### Setting the minimum direct gap of InCuW2O8 (P2) through the strain along [001] under uniaxial stress

We determine the strain along [001] under uniaxial stress for which the minimum direct gap of InCuW2O8 (P2) comes to 0.80 eV, within 0.01 eV, by a sequence of calculations with WC in GPAW 26.7.0. Before these calculations, the structures were relaxed with PBEsol. At settings other than -2, -1, 0, +1 and +2 %, no runs could be done.

The calculation at 0 % serves as a starting point and gives 0.70 eV.

Being too low, the result calls for a change of setting whose direction is not yet known. The run at +1 % gives 0.66 eV.

A straight line fitted through the two latest points meets the target near -2.5 %. The closest setting available, -2 %, yields 0.80 eV.

The deviation from the target is now within the tolerance, and the search is concluded.